Identifying a crystal with a specified ionisation energy among films that contain gallium

We sought the crystal among 13 films that contain gallium whose ionisation energy is 5.864 eV, within 0.050 eV. The ionisation energy was calculated for one candidate at a time with PBE in VASP. Previous calculations give the band gap of all candidates. They are summarised in the table that follows.

| candidate | crystal structure | film | band gap (eV) |
|---|---|---|---|
| ScGaIn2O6(11-20) | P-6m2 | 5.1 Å | 1.5 |
| Ga2Ag2SeS3(110) | – | 8 Å, Se at the surface | 1.7 |
| Ga3In2As5(100) | Imm2 | 6.3 Å | 0.4 |
| Ga3SbP2(110) | – | 12 Å, Sb at the surface | 0.3 |
| GaInN2(11-20) | R3m | 6.8 Å | 0.8 |
| Ga3As2P(010) | Imm2 | 6.0 Å | 0.5 |
| GaAlAs2(11-20) | R3m | 10.2 Å | 0.8 |
| AlGaSbP(11-20) | R3m | 4.1 Å | 1.7 |
| AlGaInAs3(010) | Imm2 | 10.4 Å | 0.8 |
| GaInBiAs(11-20) | R3m | 8.9 Å | 0.5 |
| GaIn4Sb5(010) | Cm | 7.0 Å | 0.3 |
| Al2GaAs3(100) | I-4m2 | 6.0 Å | 0.3 |
| Ga3AsP2(010) | Imm2 | 17.8 Å | 1.0 |

Among films that contain gallium, a larger band gap mostly goes with a higher ionisation energy, according to earlier results. We use this to guide the search.

The first candidate was AlGaInAs3(010), with an ionisation energy of 4.958 eV. The last result fell short of the target. We therefore moved to a larger band gap and calculated Ga2Ag2SeS3(110) (1.7 eV), obtaining 5.852 eV. It is therefore the crystal that was looked for. The search required two runs.